The biaxial strain in the (001) plane at which the band gap of Al2CuAgSe4 (I-4) reaches 1.41 eV, within 0.01 eV, was determined from r2SCAN calculations performed with VASP. Prior to these calculations, all structures were relaxed at the PBEsol level. The search is limited to the values -2, -1, 0, +1 and +2 %, at which calculations can be performed.

A first run at 0 % gave 1.47 eV. The value was too high. To establish the direction of the change, a further run was carried out at +2 %, which gave 1.41 eV. With this value, the target is reproduced within the tolerance, and the search was terminated.